A crystal with the wanted effective hole mass among crystals that contain silicon

The task is to find, among 14 crystals that contain silicon, one whose effective hole mass is 0.36 mₑ, within 0.08 mₑ. I calculate candidates one by one with GLLB-SC in GPAW 26.7.0. The structures come from an earlier relaxation with r2SCAN, not with the method used here.

The band gap of each candidate is known from earlier calculations and appears in the table below.

| candidate | band gap (eV) |
|---|---|
| Be2SiSnP4 (I-4) | 1.58 |
| Si3GeO8 (Pmmm) | 6.60 |
| Si4Ge5Sn (I-4) | 0.95 |
| Si5Sn (P3m1) | 0.30 |
| SiS2 (P6_222) | 3.63 |
| Si2SnC3 (P6_3mc) | 2.07 |
| TaAlSiGeO8 (I-4m2) | 6.43 |
| Si4GeSn (C222_1) | 0.79 |
| Si9C (I-4) | 1.36 |
| ZnSiN2 (R-3m) | 3.95 |
| Hf2SiGeO8 (Cmm2) | 5.35 |
| HfSiO4 (P-42_1m) | 6.12 |
| Si5Ge (Imm2) | 0.98 |
| Si11Ge5 (Pm) | 0.81 |

I let earlier results for crystals that contain silicon guide the choice. In those, the effective hole mass is mostly larger where the band gap is larger.

I start with TaAlSiGeO8, which gives 1.62 mₑ. Too high, so I move to a smaller band gap. SiS2 has 3.63 eV and comes out at 1.07 mₑ. That is too high, so I take a crystal with a smaller band gap next: Be2SiSnP4, whose band gap is 1.58 eV. It gives 0.29 mₑ. This meets the target 0.36 mₑ within the tolerance, and the search ends with this crystal.